# Selection of a crystal with a specified band gap from crystals of four elements

The search concerned 10 crystals of four elements. A band gap of 1.3 eV, with a tolerance of 0.1 eV, was to be found, and the candidates were calculated one at a time at the r2SCAN level with Quantum ESPRESSO. The geometries used were obtained from a preceding relaxation with PBE.

The following table lists the candidates together with their known mean atomic mass.

| candidate | structure | mean atomic mass (u) |
|---|---|---|
| La2ScAlO6 | P4/mmm | 44.58 |
| BaSrTi2O6 | I4mm | 41.67 |
| CaZnCdS3 | P3m1 | 52.34 |
| Mg2Zn2HgO5 | R3m | 46.00 |
| Co3Ni3WMo | P-6m2 | 79.08 |
| HfCo2MoSi2 | Pmc2_1 | 74.75 |
| MgZn2CdO4 | P3m1 | 41.43 |
| LiNiIO6 | P312 | 32.06 |
| TiNbVCo9 | P4mm | 60.18 |
| YAlRu3Si | P6_3/mmc | 74.53 |

Since, for crystals of four elements, a higher mean atomic mass has mostly been accompanied by a smaller band gap in earlier results, candidates are chosen with this in view.

The search was started with Mg2Zn2HgO5. Its band gap was found to be 0.3 eV.

The value falls short of the target. Accordingly, MgZn2CdO4, whose mean atomic mass is lower at 41.43 u, was calculated next and yielded 0.8 eV.

Drawing a straight line through the previous two results pointed to a mean atomic mass of about 36.86 u. Among those left, LiNiIO6 (32.06 u) was closest. Its result was 1.3 eV.

The target of 1.3 eV is thus met within the tolerance, and the search is concluded after three runs.